Biaxial strain in the (100) plane at which Al3Ga4As7 (Cm) attains the wanted strain normal to the plane

The biaxial strain in the (100) plane at which the strain normal to the plane of Al3Ga4As7 (Cm) reaches 1.8 % within 0.2 % is sought. It is determined by GFN1-xTB calculations with tblite. Calculations can be carried out only at -2.4, -1.2, +1.2 and +2.4 %.

The calculation at −1.2 % yields 0.9 %.

It is known that a crystal that is stretched in a plane usually gets thinner across it. With the current value too low, −2.4 % was therefore chosen next, and 1.8 % was obtained.

This result lies within the tolerance of the target value, so no further runs were made.